### Screening crystals of four elements by formation energy

Goal: among 10 crystals of four elements, find one with a formation energy of -0.6435 eV/atom, within 0.0900 eV/atom. Formation energy is calculated one candidate at a time with PBE in the unnamed code.

For each candidate, mean nearest-neighbour distance is already known from earlier calculations:

| candidate | structure | mean nearest-neighbour distance (Å) |
|---|---|---|
| MnFe2Ni7Pt2 | Pmm2 | 2.522 |
| CaTiSO2 | P3m1 | 2.135 |
| AgAu3As4O12 | C2 | 1.773 |
| Sr2SnBiP2 | P4mm | 2.708 |
| Na4CrPtF12 | R-3m | 2.066 |
| Si4Ge5Pb2C | P3m1 | 2.380 |
| ZrTiNb2Si4 | Pmm2 | 2.615 |
| Ba4Cu2Se3O3 | Cm | 2.352 |
| Sr4ZrSn3O12 | P4/m | 2.183 |
| Nb3SiC2N2 | P-6m2 | 2.140 |

For crystals of four elements, a larger mean nearest-neighbour distance has mostly gone with a higher formation energy in earlier results. That trend steers the selection. Starting point Sr4ZrSn3O12, result -2.4702 eV/atom. Result too low. Next candidate Sr2SnBiP2, mean nearest-neighbour distance 2.708 Å, larger than before. Result -0.7044 eV/atom. This crystal meets the target within tolerance. The search stops here.